## Tuning of the strain normal to the plane of GeTe (R3m) by biaxial strain in the (0001) plane

For GeTe (R3m), the biaxial strain in the (0001) plane giving a strain normal to the plane of 1.919 % within 0.200 % is located with PBEsol calculations in GPAW. Runs are restricted to -2, -1, +1 and +2 %, and no other settings can be used.

A first run is made at +2 %, giving −1.810 %. It is known that a crystal that is stretched in a plane usually gets thinner across it. With the current value too low, +1 % was therefore chosen next, and −0.908 % was obtained.

A linear estimate from the last two runs puts the target near −2.1 %. At −2 %, the closest setting available, 1.901 % is obtained. This result lies within the tolerance of the target value, so no further runs were made.

The table below gives every run described above, in the sequence in which the runs were carried out.

| strain (%) | normal strain (%) |
|---|---|
| 2 | −1.810 |
| 1 | −0.908 |
| −2 | 1.901 |